For HfWMo2N4 (P2/m) I look for the pressure that brings the lattice parameter c to 5.770 Å within 0.002 Å. The runs are PET-MAD-S 1.6 calculations done in UPET. Only the settings 0, 2, 4, 6 and 8 GPa are open to calculation.

At 0 GPa the result is 5.776 Å. The value so far is too high. Since pressure usually shortens the lattice parameters, I move to 4 GPa, which gives 5.758 Å. On a straight line through the last two runs the target lies at about 1.3 GPa, so I go to 2 GPa, the nearest setting on offer. It gives 5.767 Å. The target of 5.770 Å lies between the results for 0 GPa and 2 GPa, which are neighbouring settings, but neither result is within the tolerance. The closest is 2 GPa, with 5.767 Å. A straight line between the two results reaches the target at about 1.3 GPa.